At which biaxial strain in the (001) plane does the density of Al4AsP3 (Cm) come to 2.610 g/cm³, within 0.008 g/cm³? I answered this with calculations using PBE in Quantum ESPRESSO. Only 0, +1.2, +2.4 and +3.6 % can be used as settings.

Starting at 0 %, I obtain 2.663 g/cm³.

The value so far is too high. Since stretching a crystal usually lowers its density, I moved to +2.4 %, which gave 2.587 g/cm³.

A linear estimate from the last two points gives about +1.7 %, so I chose the nearest available setting, +1.2 %. This yields 2.625 g/cm³.

I could not find a setting within the tolerance. The target of 2.610 g/cm³ falls between the results for the adjacent settings +1.2 % and +2.4 %. The nearest result is that of +1.2 %, 2.625 g/cm³. Linear interpolation between the two gives an estimate of about +1.7 % for the target.